Which of 9 crystals of space group I4/mmm that contain oxygen has a band gap of 2.948 eV, within 0.100 eV? Runs with LDA in Quantum ESPRESSO 7.5 test one candidate at a time. These calculations start from structures relaxed with another method, PBE. Each candidate's mean atomic mass is already available:

| candidate | mean atomic mass (u) |
|---|---|
| Sr2AgO4 | 49.59 |
| Y2TeO2 | 67.48 |
| Ba2TiO4 | 55.22 |
| Ba2ZrO4 | 61.41 |
| Nb2O5 | 37.97 |
| V2O5 | 25.98 |
| Na2HgO2 | 55.71 |
| Sr2FeOsO6 | 51.73 |
| Ba2HfO4 | 73.88 |

Guide for the search: in earlier results for crystals of space group I4/mmm that contain oxygen, the band gap is mostly larger where the mean atomic mass is higher.

The first candidate, V2O5, gives 0.000 eV.

The last result is too low, so the search moves to a higher mean atomic mass. Ba2ZrO4 (61.41 u) gives 2.999 eV.

This crystal meets the target. The search is complete.